Using PET-OMAD-S in UPET, we calculate the transverse speed of sound of one candidate after another from 14 crystals that contain potassium until one comes within 0.05 km/s of 1.89 km/s.

Earlier calculations give the volume per atom for every candidate, as set out in the following table.

<table>
<tr><th>candidate</th><th>structure</th><th>volume per atom (Å³)</th></tr>
<tr><td>KNa5Sb2</td><td>P3m1</td><td>30.9</td></tr>
<tr><td>KZnSb</td><td>P6_3/mmc</td><td>30.4</td></tr>
<tr><td>KLaTe2</td><td>R-3m</td><td>37.7</td></tr>
<tr><td>KCuO</td><td>I4/mmm</td><td>19.2</td></tr>
<tr><td>K4ZnAs2</td><td>R-3m</td><td>35.5</td></tr>
<tr><td>CsK3H4</td><td>Pm-3m</td><td>24.8</td></tr>
<tr><td>CsK3Cl4</td><td>Pm-3m</td><td>33.9</td></tr>
<tr><td>KNbO2</td><td>P6_3/mmc</td><td>12.4</td></tr>
<tr><td>K4Cl3F</td><td>Pm-3m</td><td>28.2</td></tr>
<tr><td>KLiHgTe2</td><td>I-4m2</td><td>29.9</td></tr>
<tr><td>Cs3KH4</td><td>Pm-3m</td><td>28.8</td></tr>
<tr><td>CsKPtC2</td><td>P2/c</td><td>25.7</td></tr>
<tr><td>KSbO3</td><td>R-3</td><td>15.5</td></tr>
<tr><td>KHgAs</td><td>P6_3/mmc</td><td>29.4</td></tr>
</table>

Earlier results for crystals that contain potassium show that those with a larger volume per atom mostly have a lower transverse speed of sound. This guides the choice of the next candidate.

Starting with CsK3H4, we obtain a transverse speed of sound of 1.96 km/s.

That is too high, so the next candidate is a crystal with a larger volume per atom: CsKPtC2, whose volume per atom is 25.7 Å³. It gives 1.88 km/s.

Since this agrees with 1.89 km/s, the crystal sought has been found, after two runs.